Which of 13 crystals that contain nitrogen has a band gap of 0.955 eV, to within 0.100 eV? We calculate the band gap one candidate at a time with PW91 in GPAW 26.7.0. We took the structures as relaxed with LDA and did not relax them again. The known mean atomic mass of each candidate is given in the following table.

```
candidate	structure	mean atomic mass (u)
AlGa4InN6	Cm	42.06
Zr2SiN4	Pm	38.08
SiC2N4	Pm	15.45
Ge2SiN4	Pm	32.77
InAlN2	P3m1	42.45
Fe4N	Pm-3m	47.48
Sc3AlIn2N6	C2/m	39.63
Hf2SiN4	Pm	63.01
ZnSiN2	R3m	30.37
GaInAsN	R3m	68.37
SiPb2N4	Pm	71.22
AlGaSb4P3N3	P3m1	59.89
GaB2PN2	P3m1	25.06
```

Earlier results for crystals that contain nitrogen show that those with a higher mean atomic mass mostly have a smaller band gap. This guides the choice of candidates.

1. The search begins with SiC2N4. Its calculated band gap is 2.559 eV.
2. This is too high, so we go to a crystal with a higher mean atomic mass: Sc3AlIn2N6, whose mean atomic mass is 39.63 u. It gives 0.979 eV.

So this is the crystal that matches the target of 0.955 eV, and the search ends.